The question is at what pressure the volume per atom of AlGaAu2S4 (I-4) reaches 20.70 Å³, to within 0.07 Å³. It is answered by calculations with PBE in VASP. For reference, the available settings are 0, 1.5, 3, 4.5 and 6 GPa, and no others.

At 6 GPa the calculation returns 20.04 Å³. 3 GPa was chosen next because pressure lowers the volume per atom and the last value was too low. It comes out at 20.71 Å³. That is near enough to 20.70 Å³. Search finished after two runs. For the record, interpolation gives about 3.04 GPa as the setting for exactly 20.70 Å³.